This section determines, by rVV10 calculations in Quantum ESPRESSO, the biaxial strain in the (0001) plane for which the density of TiPBr (P-6m2) is 3.84 g/cm³, within 0.01 g/cm³. Results may be obtained at -1.5, -0.75, 0, +0.75 and +1.5 %, but not at intermediate or other settings.

At 0 %, the first run yields 3.75 g/cm³. At this stage the result was too low. It is known that stretching a crystal usually lowers its density. Accordingly, the search moved to -0.75 %, where the calculated value was 3.79 g/cm³. A linear estimate from the last two runs places the target near -1.69 %. The closest available setting is -1.5 %, which gives 3.84 g/cm³. This result lies within the tolerance, and the search ended.